The elastic constant C33 is to be 126.4 GPa, within 20.0 GPa, for one of 12 crystals of space group I4/m. Candidates are calculated singly with PET-OMAD-S, using UPET. Earlier calculations give the mean nearest-neighbour distance of each candidate, listed below.

\begin{tabular}{lr}
\hline
candidate & mean nearest-neighbour distance (Å) \\
\hline
AgW4 & 2.7203 \\
Ba2CaReS6 & 2.5388 \\
Hf5CN4 & 2.2426 \\
YIn4N5 & 2.2825 \\
Sr2MgWS6 & 2.5054 \\
Y4HfN5 & 2.3216 \\
Ta4WC5 & 2.1952 \\
Ti5S4 & 2.4360 \\
TiW4 & 2.7196 \\
Nb4C5 & 2.1561 \\
Sn4S5 & 2.7009 \\
Re5As4 & 2.4874 \\
\hline
\end{tabular}

Among crystals of space group I4/m, a larger mean nearest-neighbour distance has mostly gone with a lower elastic constant C33 in earlier results, and we use this to choose.

Candidate 1 is Y4HfN5, with an elastic constant C33 of 404.4 GPa. Too high. We therefore take Sn4S5, whose mean nearest-neighbour distance is larger (2.7009 Å), and obtain 119.6 GPa. We have found the crystal matching 126.4 GPa, after two runs.